# Reaching a target density in B2SbAs (P3m1) by adjusting the biaxial strain in the (0001) plane

We seek the biaxial strain in the (0001) plane at which B2SbAs (P3m1) has a density of 5.72 g/cm³, to within 0.01 g/cm³. The answer comes from PBE calculations run in GPAW 26.7.0. Calculations are available only at -2.4, -1.6, -0.8 and 0 %.

The search begins at 0 %, which yields 5.64 g/cm³.
The value so far is too low. It is known that stretching a crystal usually lowers its density. The next run therefore uses −0.8 %, which gives 5.72 g/cm³.
This result is within the tolerance. No further run is needed.